At which biaxial strain in the (001) plane does the minimum direct gap of K2TaNbO6 (P4mm) reach 4.38 eV, within 0.02 eV? We answer this with calculations using HSE06@PBE in GPAW. The structures used here were relaxed beforehand with PBE, another method. Runs are available at -2, -1, 0, +1 and +2 % and at no other settings.

We start at +2 % and get 3.94 eV. The value from the first run, made at the end of the range, is too low. The remaining settings all lie on one side, so +1 % comes next. It yields 4.16 eV. A straight line through the last two runs reaches the target at about 0.0 %. The nearest available setting is 0 %, which gives 4.28 eV. Drawing a straight line through the last two results, we expect the target near −0.8 %. We run at −1 %, the closest setting we can use, and get 4.38 eV. That result is close enough to 4.38 eV, and we can stop.

The table below lists every run described above, in the order in which it was made.

| strain (%) | minimum direct gap (eV) |
|---|---|
| 2 | 3.94 |
| 1 | 4.16 |
| 0 | 4.28 |
| −1 | 4.38 |